### Finding the pressure at which NiMo6S8 (R-3) reaches a target mean nearest-neighbour distance

At which pressure does the mean nearest-neighbour distance of NiMo6S8 (R-3) reach 2.3275 Å, within 0.0020 Å? This section answers the question with PET-OMat-S calculations in UPET. Calculations are available only at 0, 4, 8 and 12 GPa.

The first run, at 0 GPa, gives 2.3577 Å. So far the value is too high. It is known that pressure usually brings the atoms closer together. The next run accordingly used 8 GPa and obtained 2.3358 Å. A straight line through the last two runs reaches the target at about 11.0 GPa. The nearest available setting is 12 GPa, which gives 2.3269 Å. This meets the target 2.3275 Å within the tolerance, and no further run is needed.